This memo sets out a search for the pressure giving ZnSnO2 (Pm) a volume per atom of 12.31 Å³ within 0.10 Å³, using r2SCAN+D3(BJ) calculations in VASP 6.6.1. For this study, calculations are possible at 0, 4, 8, 12 and 16 GPa and at no other setting.

A first calculation at 0 GPa yields 14.68 Å³. It is known that pressure lowers the volume per atom. As the present value is too high, the next run uses 4 GPa, which returns 13.78 Å³. A straight line through the last two runs reaches the target at about 10.5 GPa. The nearest available setting is 12 GPa, which gives 12.74 Å³. A straight line through the last two runs suggests 15.3 GPa. The nearest setting that can be used is 16 GPa, giving 12.35 Å³. The search is complete after four runs: 16 GPa, with a value of 12.35 Å³.

The runs described above are listed below in the order in which they were carried out.

| pressure (GPa) | volume per atom (Å³) |
|---|---|
| 0 | 14.68 |
| 4 | 13.78 |
| 12 | 12.74 |
| 16 | 12.35 |